### Searching among films with (0001) faces for a given ionisation energy

Task: among 10 films with (0001) faces, find one with an ionisation energy of 8.685 eV ± 0.080 eV. Each candidate is calculated separately with LDA in Quantum ESPRESSO. Geometries come from an earlier relaxation with PBEsol.

Previous calculations provide the band gap for each candidate, shown in the table.

```
candidate         crystal structure                    film  band gap (eV)
Al2O3(0001)                    R-3c                   4.3 Å          3.379
MgTiO3(0001)                      –  9 Å, Mg at the surface          3.605
Ge3N4(0001)                  P6_3/m                   7.7 Å          0.825
Si3N4(0001)                  P6_3/m                   5.8 Å          2.318
SiO2(0001)                   P3_221                  12.7 Å          3.690
Ge(0001)                   P6_3/mmc         6.6 Å, H-capped          0.599
Ge15Sb2N18(0001)                  –  8 Å, Sb at the surface          0.709
YOF(0001)                      R-3m                  12.5 Å          4.577
Ga2O3(0001)                    R-3c                  13.4 Å          2.788
Sb(0001)                       R-3m                   3.7 Å          0.895
```

Earlier results for films with (0001) faces show that those with a larger band gap mostly have a higher ionisation energy. This guides the choice of candidates.

The first candidate is Si3N4(0001), with an ionisation energy of 6.483 eV.

The value falls short of the target, so the next candidate has a larger band gap. SiO2(0001), at 3.690 eV, gives 8.642 eV.

This is the crystal that was looked for. Total: two runs.